Calculations at the r2SCAN level in VASP were used to locate the pressure at which Ba2ZrTiO6 (P4/mmm) attains a band gap of 2.695 eV, to within 0.010 eV. Structural relaxation preceded these calculations and was done with PBE. Runs can be carried out only at 0, 4, 8 and 16 GPa, with no intermediate settings.

We began at 0 GPa, which yields 2.602 eV. With the first run placed at one end of the range of settings and its result too low, all remaining candidates lie on a single side. Among them, 8 GPa comes next, and it gives 2.732 eV. The linear estimate based on the last two runs is about 5.7 GPa, and the closest setting that can be used, 4 GPa, gives 2.671 eV. The search ends without a setting inside the tolerance. The neighbouring settings 4 GPa and 8 GPa give results on either side of 2.695 eV, and of these, 4 GPa is the closer, with 2.671 eV. Linear interpolation between the two gives about 5.6 GPa for the target.